Which of 9 crystals that contain tin has an effective electron mass of 0.163 mₑ, within 0.010 mₑ? We calculate the effective electron mass with revTPSS in VASP, one candidate at a time. We use crystal structures that PBE relaxed beforehand.

The following table collects the minimum direct gap of the candidates, as earlier calculations give it.

| candidate | structure | minimum direct gap (eV) |
|---|---|---|
| Li2SnTeO6 | R3 | 2.01 |
| Sn4SeS7 | R3m | 1.08 |
| SiGe2Sn3N8 | Pm | 0.89 |
| ZnSn2O5 | Cmcm | 1.10 |
| Si3SnO8 | Cmmm | 3.23 |
| Mg2SiSnN4 | C2 | 2.14 |
| CdSn2O5 | Cmcm | 0.56 |
| Ge5SnN8 | I-4 | 1.12 |
| Ga2Cd3SnO8 | Cm | 0.41 |

The choice follows a trend from earlier results for crystals that contain tin: those with a larger minimum direct gap mostly have a larger effective electron mass.

Starting with Ga2Cd3SnO8, we find an effective electron mass of 0.126 mₑ. Since the value is too low, we choose CdSn2O5, with a larger minimum direct gap of 0.56 eV. The calculation gives 0.168 mₑ. With this result, the search has found the crystal it needs.